Locating a crystal with a given transverse speed of sound among crystals that contain nitrogen

Which of 9 crystals that contain nitrogen has a transverse speed of sound of 2.050 km/s, within 0.100 km/s? This is found by calculations with CHGNet 0.3.0 in the chgnet package, one candidate at a time.

Earlier calculations give the following values of mean nearest-neighbour distance for the candidates.

\begin{tabular}{lrr}
\hline
candidate & structure & mean nearest-neighbour distance (Å) \\
\hline
GaInN2 & Pmn2\_1 & 2.012 \\
Y3InN4 & Cmmm & 2.431 \\
AlN & wurtzite & 1.903 \\
GaN & wurtzite & 1.965 \\
Hf4C3N & Pm-3m & 2.310 \\
ZnSnN2 & P3m1 & 2.059 \\
InN & wurtzite & 2.187 \\
AlGaIn2N4 & Pm & 1.983 \\
Si3N4 & I-43d & 1.756 \\
\hline
\end{tabular}

It has been found for crystals that contain nitrogen that, where the mean nearest-neighbour distance is larger, the transverse speed of sound is mostly lower. This guides the search.

The search begins with GaN. It gives 3.284 km/s.

The result is too high. A larger mean nearest-neighbour distance is therefore sought. InN is chosen (2.187 Å), and it gives 2.113 km/s.

This is the crystal that was looked for, and the search ends.